Which of 12 films with (11-20) faces has a density of states near the Fermi level of 0.15 states/eV per atom, within 0.02 states/eV per atom? Candidates are calculated one after another with LDA, run in CP2K.

The candidates and their mean nearest-neighbour distance, taken from earlier calculations:

```
candidate       crystal structure    film  mean nearest-neighbour distance (Å)
NiTe(11-20)             NiAs type   7.9 Å                                2.503
AlNi(11-20)                  R-3m   6.8 Å                                2.395
Si3Ge2C(11-20)               P3m1   5.4 Å                                2.126
NiS(11-20)                    R3m  18.8 Å                                2.174
NiCu(11-20)                  R-3m   7.4 Å                                2.372
SnC(11-20)                   R-3m   7.1 Å                                1.787
VN(11-20)                 WC type   5.4 Å                                1.931
NiTe2(11-20)            CdI2 type   9.6 Å                                2.467
SiGePbC(11-20)               P3m1   5.7 Å                                2.037
Ni2AsP(11-20)               P-6m2   3.5 Å                                2.202
Al3CoCu(11-20)               P3m1   6.1 Å                                2.377
SiGe2C(11-20)                P3m1   7.1 Å                                2.019
```

Previous results for films with (11-20) faces indicate that a larger mean nearest-neighbour distance mostly comes with a higher density of states near the Fermi level. Candidates were chosen with this in mind.

For NiTe2(11-20), taken first, the density of states near the Fermi level is 0.58 states/eV per atom.

The result is too high, so a crystal with a smaller mean nearest-neighbour distance is taken next: Si3Ge2C(11-20), with 2.126 Å. It gives 0.41 states/eV per atom.

Since the last value exceeds the target, a candidate with a smaller mean nearest-neighbour distance is chosen. VN(11-20) (1.931 Å) gives 0.74 states/eV per atom.

For VN(11-20), the result went the wrong way, contrary to expectation from the mean nearest-neighbour distance. Other factors evidently play a part. The search is continued. Since the last value exceeds the target, a candidate with a smaller mean nearest-neighbour distance is chosen. SnC(11-20) (1.787 Å) gives 0.16 states/eV per atom.

This crystal is the one sought, and the search ends.